This entry determines, by calculations with r2SCAN in VASP, the strain along [001] under uniaxial stress that brings the transverse strain of BaSrHfTiO6 (Cm) to 0.50 % within 0.05 %. The available runs are limited to the settings -2, -1, +1 and +2 %.

The initial run is made at +1 % and gives −0.26 %.

It is known that a crystal that is stretched in one direction usually shrinks across it. With the current value too low, the appropriate next setting is therefore −2 %, giving 0.52 %.

The result meets the target within the tolerance, and the search stops here, after two runs.

Interpolated between the calculated points, a value of exactly 0.50 % lies at about −1.92 %.